The question here is at which thickness of a film with (110) faces the band gap of CdTe (zinc blende) reaches 2.033 eV, within 0.040 eV. We answer it with HSE06@PBE calculations in GPAW. Before these calculations, all structures were relaxed with PBE. The calculations are restricted to the following settings: 4.7, 7, 9.3 and 11.7 Å.

The first run, at 7 Å, gives 2.133 eV. The first value is too high. A run at 11.7 Å is needed to establish the direction, and it gives 1.897 eV. The values at 7 Å and 11.7 Å lie on opposite sides of the target, so 9.3 Å is chosen next. The result is 2.038 eV. This is within the tolerance, and the search ends with three runs in total.